**Selecting from crystals that contain bismuth a crystal with a wanted maximum zone-centre phonon frequency without LO shift**

Task: search 15 crystals that contain bismuth for a maximum zone-centre phonon frequency without LO shift of 120.44 cm⁻¹ within 30.00 cm⁻¹, running LDA in SIESTA for one candidate at a time.

From earlier calculations, the candidates have the following values of volume per atom.

```
candidate              volume per atom (Å³)
Na6BiSb (P-6m2)                       28.13
GaAg2BiO4 (P-3m1)                     14.31
Ca2TaBiO6 (P4/mmm)                    14.49
Zn2BiBr (P3m1)                        29.46
Bi2Te2Se (R-3m)                       31.51
Li2GaBiO4 (P-3m1)                     13.54
InIrBi (half-Heusler)                 22.59
TlBiTe2 (R-3m)                        33.17
InAu4Bi (R3)                          19.85
In2BiAs (P-4m2)                       32.34
CaMg2Bi2 (P-3m1)                      28.63
InCdBiTe (R3m)                        34.81
TlBiS2 (R-3m)                         25.73
CuBiPI (R3m)                          23.97
KMgBi (P4/nmm)                        31.50
```

Use the trend found earlier for crystals that contain bismuth: a larger volume per atom mostly means a lower maximum zone-centre phonon frequency without LO shift.

Candidate 1 is Zn2BiBr, which gives 201.84 cm⁻¹. This is too high, so a crystal with a larger volume per atom comes next: Bi2Te2Se, with a volume per atom of 31.51 Å³. It gives 152.81 cm⁻¹. A linear estimate places the target at about 32.86 Å³ in volume per atom. Of the remaining crystals, TlBiTe2 (33.17 Å³) is nearest. Result: 112.64 cm⁻¹. Its value matches 120.44 cm⁻¹ within the tolerance, so this is the crystal looked for.